This report covers a search among 9 crystals that contain lead for a band gap of 0.447 eV within 0.050 eV. Each candidate is calculated separately with PBEsol in VASP.

The table below gives the mean atomic mass of every candidate, known in advance.

```
candidate           mean atomic mass (u)
Si5PbN8 (R-3m)                     32.83
Cu2HgPbTe4 (I-42m)                130.66
SnPb2S3 (P-3m1)                   104.88
SnPb3O6 (R-3)                      83.63
Pb4Te2SeS (C2/m)                  149.38
CdPb5Se6 (C2/m)                   135.19
CaSn2PbO6 (P4mm)                   58.07
Mn2PbTe2Se (Imm2)                 108.54
HfTiPb2O6 (I4/m)                   73.68
```

Among crystals that contain lead, a higher mean atomic mass has mostly gone with a smaller band gap in earlier results, and the search uses this to choose the next candidate.

First candidate: HfTiPb2O6. Calculated band gap: 2.124 eV.

Too high. Moving to a higher mean atomic mass, CdPb5Se6 (135.19 u) is calculated and yields 0.574 eV.

Fitting a straight line to the last two results gives a mean atomic mass near 140.23 u. Pb4Te2SeS, with 149.38 u, is closest among those left and returns 0.420 eV.

This is the crystal that was looked for, and the search ends.